We screen 13 crystals of space group I-4 for a minimum direct gap of 3.02 eV, with a tolerance of 0.20 eV. Each calculation uses HSE06 in the unnamed code and treats a single candidate. Structural relaxation preceded these calculations and used PBE.

Each candidate is listed with its known mean atomic mass.

| candidate | mean atomic mass (u) |
|---|---|
| Cd4SiGeO8 | 48.45 |
| SrZrTiPbO6 | 52.99 |
| SrZrHfPbO6 | 66.05 |
| ZrZnCu2S4 | 51.49 |
| Mg4SiGeO8 | 23.28 |
| AlPO4 | 20.33 |
| GaPO4 | 27.45 |
| Cu2ZnSnS4 | 54.93 |
| Li2CdSiTe4 | 83.10 |
| ScPO4 | 23.32 |
| Zn4SiGeO8 | 35.02 |
| BPO4 | 17.63 |
| SrZrSnPbO6 | 60.07 |

Previous results on crystals of space group I-4 indicate that the minimum direct gap is mostly smaller where the mean atomic mass is higher. The search relies on this trend.

The first candidate is Zn4SiGeO8. Its minimum direct gap comes out as 4.17 eV.

Since the value is above the target, we try ZrZnCu2S4, with a higher mean atomic mass of 51.49 u. This gives 2.50 eV.

Fitting a straight line to the last two results gives a mean atomic mass of about 46.36 u. Of the candidates left, Cd4SiGeO8 lies closest with 48.45 u. The calculation returns 2.92 eV.

With this result inside the tolerance, the search identifies this crystal and stops.